This section traces a search for the share of Si replaced by Ti at which the maximum zone-centre vibration frequency of SiO2 (P3_121) equals 1089.08 cm⁻¹, within 8.00 cm⁻¹, based on PBEsol calculations performed in VASP. No settings other than 0, 33.3, 66.7 and 100 % were considered in the runs.

The first run, at 100 %, gives 975.21 cm⁻¹. With the extreme setting already giving too low a value, the search can only proceed in one direction. The next run therefore uses 66.7 %, and the value it gives is 1048.42 cm⁻¹. Fitting a straight line to the last two results gives an estimate of about 48 %. The nearest available choice is 33.3 %, where the calculation returns 1092.50 cm⁻¹. This meets the target of 1089.08 cm⁻¹ within the tolerance, which concludes the search after three runs.